# Screening of crystals that contain arsenic for a chosen transverse speed of sound

Among 9 crystals that contain arsenic, I searched for one whose transverse speed of sound is 2.83 km/s to within 0.04 km/s. Each candidate was calculated separately with PET-OMat-S in UPET 0.3.1. Known mean atomic mass of the candidates:

| candidate | mean atomic mass (u) |
|---|---|
| Al2Ga2SbAs3 (Cm) | 67.49 |
| AlGaInAs3 (Imm2) | 72.72 |
| SrCa2AsBr3 (P4/mmm) | 68.92 |
| Cs3K9In2As6 (Pm) | 71.49 |
| BeGeAs2 (I-42d) | 57.87 |
| AlGa5Sb4As2 (Cm) | 84.37 |
| Al4As3P (Cm) | 45.46 |
| In4As3P (P3m1) | 89.38 |
| Ga5InAs5P (Cm) | 72.42 |

Earlier results for crystals that contain arsenic link the two properties: a higher mean atomic mass mostly means a lower transverse speed of sound. I pick the candidate accordingly.

My first calculation was for AlGa5Sb4As2. It gave 2.47 km/s.

To bring the value up, I picked AlGaInAs3, with a lower mean atomic mass (72.72 u), and got 2.63 km/s.

A straight line through the last two results puts the target at a mean atomic mass of about 58.16 u. Of the remaining candidates, BeGeAs2 comes nearest (57.87 u), and it gave 3.21 km/s.

From a straight line through the last two results, the target lies at a mean atomic mass of about 67.60 u. The run for Al2Ga2SbAs3, the nearest remaining candidate at 67.49 u, gave 2.85 km/s.

This crystal is the one I was looking for.